We look for the share of Se replaced by S that gives GaSe (R3m) a lattice parameter b of 3.63 Å, within 0.01 Å. Each run is an r2SCAN+D3(BJ) calculation in the unnamed plane-wave code. Runs were possible at a fixed set of settings only. These were 0, 25, 50, 75 and 100 %.

The first run is at 25 %. It gives 3.71 Å. That is too high. One run does not show which way to go, so we try 0 %. It gives 3.76 Å. A linear estimate puts the target at roughly 65 %. We try 75 %, the nearest setting, and get 3.63 Å. That is within the tolerance, and the search ends.